**Finding the biaxial strain in the (0001) plane that gives ZrMn6Al3As3 (P-6m2) a wanted mean nearest-neighbour distance**

For ZrMn6Al3As3 (P-6m2), we search for the biaxial strain in the (0001) plane that yields a mean nearest-neighbour distance of 2.548 Å, allowing a deviation of 0.001 Å. Each trial is a calculation with PBEsol in VASP. For this question we are restricted to runs at 0, +1.5, +3 and +4.5 %.

We begin at 0 %, where the calculation yields 2.532 Å. The result up to this point is too low. It is known that stretching a crystal usually moves its atoms apart, so the setting has to be shifted accordingly, and with +3 % the calculation gives 2.548 Å. That is within the tolerance around the target of 2.548 Å, which brings the search to an end.